## Which strain along [100] under uniaxial stress gives GeSnO4 (Cmmm) the right mean nearest-neighbour distance

So, for GeSnO4 (Cmmm): which strain along [100] under uniaxial stress brings its mean nearest-neighbour distance to 1.952 Å, to within 0.001 Å? We'll work it out with PBE, using VASP. We can only run it at 0, +0.5, +1 and +1.5 %, so those are the settings to pick from.

First try: +1 %, which gives 1.960 Å.

We know that stretching a crystal usually moves its atoms apart. With the current value too high, the sensible next step is 0 %, and that gives 1.952 Å.

So we're within the tolerance, and that ends the search.